## Finding the strain along [110] under uniaxial stress that gives RuO2 (rutile) a target density

Target: a density of 7.097 g/cm³ for RuO2 (rutile), within 0.005 g/cm³. The setting varied is strain along [110] under uniaxial stress, and each run is carried out with PBEsol in the unnamed plane-wave code. The permitted settings are fixed at 0, +0.75, +1.5 and +2.25 %, and no other values can be requested.

The first run, at +2.25 %, gives 7.061 g/cm³. At this point the result is too low. It is known that stretching a crystal usually lowers its density, so the search moves to +1.5 %, obtaining 7.096 g/cm³. That is within the tolerance of the target value, and no further runs are needed.